### A search among films with (11-20) faces for a prescribed band gap

Which of 13 films with (11-20) faces has a band gap of 3.5 eV, within 0.1 eV? To answer this, the band gap is calculated candidate by candidate at the LDA level using VASP 6.6.1.

For each candidate, the mean nearest-neighbour distance is already available from earlier calculations and is reported below.

```json
[
  {"candidate": "BN(11-20)", "crystal structure": "wurtzite", "film": "7.7 Å", "mean nearest-neighbour distance (Å)": 1.4856},
  {"candidate": "Li2ZrMoO6(11-20)", "crystal structure": "R-3", "film": "5.1 Å", "mean nearest-neighbour distance (Å)": 1.8072},
  {"candidate": "CoIr(11-20)", "crystal structure": "R-3m", "film": "9.2 Å", "mean nearest-neighbour distance (Å)": 2.4810},
  {"candidate": "MgZn4S5(11-20)", "crystal structure": "R3m", "film": "5.7 Å", "mean nearest-neighbour distance (Å)": 2.2594},
  {"candidate": "ZnGaNiBi(11-20)", "crystal structure": "P3m1", "film": "6.1 Å", "mean nearest-neighbour distance (Å)": 2.4240},
  {"candidate": "Ni2PdPtSi2(11-20)", "crystal structure": "P3m1", "film": "7.7 Å", "mean nearest-neighbour distance (Å)": 2.3160},
  {"candidate": "IrMo(11-20)", "crystal structure": "WC type", "film": "5.5 Å", "mean nearest-neighbour distance (Å)": 2.5785},
  {"candidate": "ZrTiN2(11-20)", "crystal structure": "R-3m", "film": "9.3 Å", "mean nearest-neighbour distance (Å)": 2.0726},
  {"candidate": "GaInBiAs(11-20)", "crystal structure": "P3m1", "film": "6.5 Å", "mean nearest-neighbour distance (Å)": 2.5358},
  {"candidate": "AuPd(11-20)", "crystal structure": "R-3m", "film": "7.0 Å", "mean nearest-neighbour distance (Å)": 2.7031},
  {"candidate": "LiNbO3(11-20)", "crystal structure": "R3c", "film": "10.1 Å", "mean nearest-neighbour distance (Å)": 1.8692},
  {"candidate": "LiBSe2(11-20)", "crystal structure": "P3m1", "film": "7.0 Å", "mean nearest-neighbour distance (Å)": 2.0650},
  {"candidate": "MgZnO2(11-20)", "crystal structure": "R-3m", "film": "5.9 Å", "mean nearest-neighbour distance (Å)": 1.9849}
]
```

In the case of films with (11-20) faces, earlier work shows that a larger mean nearest-neighbour distance is largely associated with a smaller band gap, and the search is steered accordingly.

The initial calculation, for Ni2PdPtSi2(11-20), returns a band gap of 0.0 eV. As this falls short of the target, a crystal with a smaller mean nearest-neighbour distance is chosen next: BN(11-20), with 1.4856 Å, which gives 3.8 eV. With the value too high, a larger mean nearest-neighbour distance is sought, and Li2ZrMoO6(11-20) (1.8072 Å) is selected. It returns 3.5 eV. Li2ZrMoO6(11-20) meets the target with 3.5 eV, after three runs.